The question is which share of S replaced by Se gives In2S3 (Cc) a lattice parameter b of 7.230 Å, within 0.010 Å. It was answered by calculations with r2SCAN in the unnamed plane-wave code. Calculations are available only at the following settings: 0, 33.3, 66.7, 83.3 and 100 %.

A first calculation at 33.3 % yields 7.067 Å. Too low so far, and one point is not enough to choose a direction. The second run, at 0 %, gives 7.009 Å. That step took the value the wrong way. A run on the other side, at 66.7 %, yields 7.178 Å. From the last two runs, a linear estimate places the target at about 87 %. At 83.3 %, the closest available setting, the result is 7.234 Å. That meets the target within the tolerance, which ends the search after four runs.